At which biaxial strain in the (0001) plane does Si4Ge7Sn3 (R3m) have a strain normal to the plane of -0.3 %, to within 0.1 %? Calculations with PBE in VASP 6.6.1 are used to answer this. Runs are possible only at the following settings: -1.6, -0.8, +0.8 and +1.6 %.

The first run, at -0.8 %, gives 0.3 %.

At present the value is too high. Physics tells us that a crystal that is stretched in a plane usually gets thinner across it, so +1.6 % comes next. Its result is -0.6 %.

Next, +0.8 % is chosen as the setting nearest to +0.80 %, where a straight line through the last two runs meets the target. It gives -0.3 %.

Here the result falls within the tolerance around the target -0.3 %, and the search ends.